The aim is to find, among 14 crystals of space group Cm, one with a minimum direct gap of 4.11 eV, within 0.10 eV. Candidates are calculated one by one with PBEsol in VASP. Below is the mean nearest-neighbour distance for each candidate, as found in earlier calculations.

```
candidate    mean nearest-neighbour distance (Å)
Zn4S3O                                      2.15
TiSiC2                                      1.93
Y3Al3In2N8                                  2.17
Mg3In2GeO8                                  1.95
YAl2InN4                                    1.96
Al5In2Sb5P2                                 2.55
Ga2BiN3                                     2.00
Mg2ZnCdS4                                   2.39
SiGe7                                       2.43
La3LuO6                                     2.30
Ga3InAs2P2                                  2.40
Lu2NbAlO7                                   1.88
ScGa5N6                                     1.95
AlGa3SbAs3                                  2.47
```

For crystals of space group Cm, earlier results link a larger mean nearest-neighbour distance to a smaller minimum direct gap in most cases, which helps pick the next candidate.

Al5In2Sb5P2 comes first. Its minimum direct gap is 0.41 eV. Since the value is too low, TiSiC2 is tried next for its smaller mean nearest-neighbour distance of 1.93 Å. It gives 0.84 eV. That is too low, so the next candidate has a smaller mean nearest-neighbour distance: Lu2NbAlO7, at 1.88 Å. It gives 4.13 eV. This is the crystal that was looked for, so the search ends.